Among 13 crystals that contain magnesium, one with a density of 3.52 g/cm³ is sought, within 0.20 g/cm³. The candidates are calculated one by one with PBE in VASP.

The mean atomic masses of all candidates are known in advance. They are shown below.

| candidate | structure | mean atomic mass (u) |
|---|---|---|
| Mg2Al | P6_3/mmc | 25.2 |
| Mg7Cl | Fm-3m | 25.7 |
| DyMgF | P3m1 | 68.6 |
| Mg3H | P6_3/mmc | 18.5 |
| CaMg3F8 | Cmmm | 22.1 |
| Mg3CdS2 | P4/mmm | 41.6 |
| Mg2GeN2 | I4/mmm | 29.9 |
| MgS | WC type | 28.2 |
| MgS | Pa-3 | 28.2 |
| MgBr3 | P4/mmm | 66.0 |
| MgW | NiAs type | 104.1 |
| Mg3B | I4/mmm | 20.9 |
| MgWSe3 | cubic perovskite | 89.0 |

For crystals that contain magnesium, earlier data link mean atomic mass and density. A higher mean atomic mass mostly comes with a higher density. The search follows this link. The first crystal tried is CaMg3F8, with a density of 3.27 g/cm³. The value is too low. The next crystal, Mg2Al, has a higher mean atomic mass of 25.2 u. The result is 2.04 g/cm³. Mg2Al did not follow the tendency. Its result is further from the target. The mean atomic mass is not the whole story, and the search goes on. Since the value is too low, the next candidate should have a higher mean atomic mass. Mg3CdS2, with 41.6 u, gives 3.62 g/cm³. The result is within the tolerance of the target. This crystal is the answer, found after three runs.